The question is at which biaxial strain in the (001) plane the minimum direct gap of GaAlAs2 (P-4m2) reaches 1.76 eV, within 0.01 eV. We answer it with r2SCAN calculations in GPAW. One thing to keep in mind: the structures were relaxed beforehand with a different method, PBEsol. Runs exist for -1.6, -0.8, 0, +0.8 and +1.6 %. Those are the only settings we can pick from.

The first run, at 0 %, gives 1.68 eV. That's under the target, and a single run doesn't show the direction. So we try -0.8 %, and that gives 1.72 eV. If we draw a straight line through the last two runs, it reaches the target at about -1.60 %. The nearest setting we can use is -1.6 %, and that gives 1.75 eV. So the result falls within the tolerance, and the search is finished after three runs.

Here are all the runs described above, in the order they were made.

```
strain (%),minimum direct gap (eV)
0,1.68
-0.8,1.72
-1.6,1.75
```